I looked for the biaxial strain in the (110) plane that brings the volume per atom of YScInN3 (I4mm) to 13.44 Å³, within 0.04 Å³, using PBE in VASP. The calculations can only be done at 0, +1.5, +3 and +4.5 %. Any answer has to come from that set.

At 0 %, the first calculation comes out at 13.21 Å³. The value so far is too low. Since stretching a crystal usually gives it more volume, the next setting to try is +3 %, which gave 13.72 Å³. From the last two runs, a linear estimate gives about +1.4 %. The next run is at +1.5 %, the closest setting available, and it gives 13.46 Å³. This one is inside the tolerance, which ends the search.